Log: volume per atom of BaSrHfTiO6 (Pmmm) as a function of strain along [001] under uniaxial stress

Using MACE-MPA-0+D3(BJ) in MACE, I vary the strain along [001] under uniaxial stress until the volume per atom of BaSrHfTiO6 (Pmmm) is 13.225 Å³ to within 0.010 Å³. Runs are possible at -3, -2, -1 and 0 % and at no other setting.

Starting at 0 %, I get 13.356 Å³.

The current value is too high, and stretching a crystal usually gives it more volume. That points me to -1 %, which came out at 13.290 Å³.

A straight line through the last two runs reaches the target at about -2.0 %. The nearest setting available is -2 %, which gives 13.225 Å³.

Close enough to 13.225 Å³. Search done.